### Tuning the mean nearest-neighbour distance of InAs (zinc blende) by share of As replaced by Sb

Aim: the share of As replaced by Sb that brings the mean nearest-neighbour distance of InAs (zinc blende) to 2.6751 Å, within 0.0100 Å. Method: PBE in Quantum ESPRESSO. My calculations are restricted to the settings 0, 25, 50, 75 and 100 %, so I cannot evaluate any value in between.

Run 1 is at 25 %. It gives 2.7155 Å. This is too high. With only one run, I cannot tell which way to go, so I try 75 % next. It gives 2.7774 Å. I reverse the direction and run at 0 %. It yields 2.6799 Å. This is close enough to 2.6751 Å, so no further run is needed.